## Target elastic constant C13 in crystals that contain selenium

Task: find which of 14 crystals that contain selenium has an elastic constant C13 of 21 GPa, within 1 GPa. Elastic constant C13 calculated one candidate at a time with rev-vdW-DF2 in VASP. Candidates with their formation energy, as calculated before:

| candidate | formation energy (eV/atom) |
|---|---|
| Zr2SeS3 (P-3m1) | -1.622 |
| WMoSe2S2 (P3m1) | -0.798 |
| Sb4Se3 (R-3m) | -0.193 |
| Al2TeSe (P3m1) | -0.526 |
| NbTeSe (P6_3mc) | -0.645 |
| HgGeSe (P3m1) | -0.116 |
| HfSe2 (CdI2 type) | -1.347 |
| P2Te2Se (R-3m) | 0.090 |
| In2TeSe (P6_3mc) | -0.367 |
| NbWSe2S2 (P3m1) | -0.885 |
| Cu2SeS (P4mm) | -0.116 |
| ZrSeS (P-3m1) | -1.361 |
| WMoSe4 (P-6m2) | -0.617 |
| GeSeS (P3m1) | -0.235 |

For crystals that contain selenium, earlier results give a trend: where the formation energy is higher, the elastic constant C13 is mostly higher. The choice of candidates follows this.

WMoSe2S2 first. Result 11 GPa. This is too low, so the next candidate has a higher formation energy: P2Te2Se, with 0.090 eV/atom. It gives 21 GPa. This is the crystal sought. Search closed.